Searching sheets that contain tellurium for a given maximum atomic spin moment

Using PBE calculations in VASP 6.6.1, one crystal at a time, we look among 14 sheets that contain tellurium for a maximum atomic spin moment of 4.292 μB, within 0.100 μB.

For each candidate, the mean nearest-neighbour distance has been calculated before, and we gather these values in the table below.

```
candidate   mean nearest-neighbour distance (Å)
ScMnBiTe4                                2.9336
VTeS                                     2.4791
MnBi2Te4                                 3.0025
Zr2HfMoTe8                               2.8419
VSbTe4                                   2.7680
CrBi2Te2S2                               2.8044
MnInBiTe4                                2.9412
FeTe                                     2.5676
NiBi2Te2S2                               2.7742
MnAlGaTe4                                2.6766
CrSiTe3                                  2.5411
MnGaBiTe4                                2.8692
HfMnPTe2                                 2.6319
V2TeSe3                                  2.5362
```

Earlier results for sheets that contain tellurium show that those with a larger mean nearest-neighbour distance mostly have a larger maximum atomic spin moment, and we use this to guide the choice among the candidates. We start with MnGaBiTe4, for which the calculation gives 3.995 μB. The value lies below the target, so the next candidate should have a larger mean nearest-neighbour distance. We take ScMnBiTe4, with 2.9336 Å, and obtain 4.228 μB. We have therefore found the crystal we were looking for, after two runs in total.